For VW3 (Cmmm), the biaxial strain in the (001) plane is varied until the calculated volume per atom equals 15.202 Å³ within 0.020 Å³. All runs use PBEsol in Quantum ESPRESSO. Calculations are available only at the settings -1, -0.5, 0, +0.5 and +1 %.

The search begins at 0 %, where the result is 15.044 Å³. It is established that stretching a crystal usually gives it more volume. Since the value so far is too low, the search moved to +0.5 %, where the calculation gave 15.123 Å³.

A straight line fitted to the previous two runs crosses the target at about +1.00 %. The next calculation uses the closest available setting, +1 %, and yields 15.201 Å³. This is close enough to the target of 15.202 Å³, and the search stops.